**Finding the right strain along [111] under uniaxial stress for a chosen uniaxial stress in BaTiO3 (cubic perovskite)**

Calculations with rigid-ion Morse, run in LAMMPS, are used here to find the strain along [111] under uniaxial stress that brings the uniaxial stress of BaTiO3 (cubic perovskite) to −9.237 GPa within 0.900 GPa. The search is confined to -3, -1.5, +1.5 and +3 %, as these are the only settings at which runs can be made.

To begin with, a calculation at +1.5 % yields 4.529 GPa. The result so far is too high, and physics points the way: more stretching needs more tensile stress. Moving accordingly to −1.5 % gives −4.734 GPa. A straight line through the last two runs reaches the target at about −3.0 %. The nearest available setting is −3 %, which gives −9.658 GPa. That is within the tolerance, so the search ends after three runs.

Laid out in order, the runs described above look like this.

```
strain (%)	uniaxial stress (GPa)
1.5	4.529
-1.5	-4.734
-3	-9.658
```